Using the unnamed code and PBEsol, the maximum gap near the Fermi level of 12 antimony-doped crystals is calculated one candidate at a time until a value of 1.60 eV within 0.08 eV is found.

The table below lists the distance to the site's neighbours of each candidate, taken from earlier calculations.

```
candidate	crystal structure	defect	mean distance to neighbours (Å)
Al5In3P8	Cm	Sb-doped, cell of 32 atoms	2.61
SiGeO4	C222_1	Sb-doped, cell of 24 atoms	1.98
LiTa2AgO6	R3	Sb-doped, cell of 40 atoms	2.00
Ba3SiO5	I4/mcm	Sb-doped, cell of 36 atoms	1.96
SiGe	zinc blende	Sb-doped, cell of 54 atoms	2.61
MnCd3Te4	Pmm2	Sb-doped, cell of 32 atoms	2.72
Sr4SnO6	R-3c	Sb-doped, cell of 44 atoms	2.15
ZnCdSi2P4	I-4	Sb-doped, cell of 40 atoms	2.67
ZnCdSn2O6	R3	Sb-doped, cell of 40 atoms	2.04
AlBiO3	R3c	Sb-doped, cell of 40 atoms	2.34
MgZnO2	C2/m	Sb-doped, cell of 24 atoms	2.29
SiGeSn2O8	P2	Sb-doped, cell of 48 atoms	1.99
```

A trend is known from earlier results for antimony-doped crystals: a larger distance to the site's neighbours mostly goes with a smaller maximum gap near the Fermi level. It is applied here to guide the choice.

A value of 1.71 eV is calculated for the first candidate, Sb-doped Ba3SiO5. A larger distance to the site's neighbours is sought because the last value is too high. The candidate Sb-doped SiGeSn2O8 (1.99 Å) is taken and gives 1.64 eV. This crystal is therefore the one sought, and the search ends after two runs.